Identifying a crystal with a prescribed elastic constant C13 among crystals of three elements

Calculations with r2SCAN in the unnamed plane-wave code are used to find, among 10 crystals of three elements, a crystal with an elastic constant C13 of 59.26 GPa, within 3.00 GPa. The candidates are treated one at a time. Previous calculations have established the volume per atom of each candidate. The table below presents these values.

```json
[
  {"candidate": "ZrTaSi2", "structure": "R-3m", "volume per atom (Å³)": 18.2},
  {"candidate": "ZnGeAs2", "structure": "I-42d", "volume per atom (Å³)": 22.5},
  {"candidate": "TiCuAg", "structure": "P3m1", "volume per atom (Å³)": 15.4},
  {"candidate": "CaClF", "structure": "P4/nmm", "volume per atom (Å³)": 17.1},
  {"candidate": "BaAlGe", "structure": "P-6m2", "volume per atom (Å³)": 28.5},
  {"candidate": "SrCdSi", "structure": "P-6m2", "volume per atom (Å³)": 27.1},
  {"candidate": "ScAl3O6", "structure": "R-3", "volume per atom (Å³)": 9.8},
  {"candidate": "YAgGe", "structure": "P-62m", "volume per atom (Å³)": 20.7},
  {"candidate": "ZnAl2Se4", "structure": "I-4", "volume per atom (Å³)": 24.2},
  {"candidate": "GaInS3", "structure": "R32", "volume per atom (Å³)": 20.2}
]
```

The choice of candidates draws on earlier results for crystals of three elements, which indicate that a larger volume per atom mostly goes together with a lower elastic constant C13.

Starting with ScAl3O6, the calculated elastic constant C13 is 75.44 GPa. Since the result exceeds the target, the next candidate is chosen with a larger volume per atom. This is TiCuAg, with a volume per atom of 15.4 Å³, and its calculation yields 95.27 GPa. The result for TiCuAg moved away from the target, contrary to the rule of thumb, which shows that the volume per atom is not the only factor. To lower the result, a candidate with a larger volume per atom is selected, namely ZnGeAs2 (22.5 Å³). It yields 50.12 GPa. Drawing a straight line through the two most recent results, the target corresponds to a volume per atom of roughly 21.1 Å³. Among the candidates left, YAgGe, with 20.7 Å³, lies closest, and its calculation gives 61.00 GPa. As this value is within the tolerance of the target, the search is concluded, and this crystal is the one sought.